At what biaxial strain in the (100) plane does the minimum direct gap of Zn3CdSe4 (Pmm2) reach 0.64 eV, to within 0.02 eV? Calculations with PBE in GPAW 26.7.0 answer the question. Any answer has to come from a short list, since runs are available at 0, +1.2, +2.4 and +3.6 % and nowhere in between.

At 0 %, the starting point, the result is 0.88 eV. The search began at an extreme setting, and the result came out too high. That leaves settings on one side only. Trying +2.4 % next gives 0.64 eV. That lies within the tolerance, and no further runs are needed.